**Biaxial strain in the (001) plane as a control on the band gap of FeS2 (Pnnm)**

The task: find the biaxial strain in the (001) plane at which FeS2 (Pnnm) has a band gap of 0.96 eV, within 0.02 eV. We calculate with PBE in VASP. We restrict the search to -1.5, 0, +1.5 and +3 %, since these are the only settings at which a run is possible.

At 0 %, our first run yields 0.84 eV.

The result is below the target. To find the direction, we run at +3 % as well, and obtain 0.60 eV.

The last two runs, joined by a straight line, put the target at about -1.5 %. We take -1.5 % as the nearest setting and find 0.96 eV.

With this value inside the tolerance, the search is complete after three runs.